The question here is at which pressure the density of HfSnO4 (P-4m2) reaches 9.04 g/cm³, to within 0.04 g/cm³. We answer it with MACE-MPA-0 calculations in MACE. The runs are restricted to 0, 5, 10, 15 and 20 GPa. No other settings can be used.

A first calculation at 0 GPa yields 8.69 g/cm³.

The value so far is too low. Since pressure raises the density, the next run moves to 10 GPa, which gives 9.17 g/cm³.

The linear estimate based on the last two results is about 7.3 GPa, so the next run is at 5 GPa, the nearest available setting. It gives 8.95 g/cm³.

The search ends without a match. 5 GPa and 10 GPa are adjacent settings whose results bracket 9.04 g/cm³, yet both fall outside the tolerance. 5 GPa comes closest, giving 8.95 g/cm³. Interpolating linearly between them puts the target at roughly 7.0 GPa.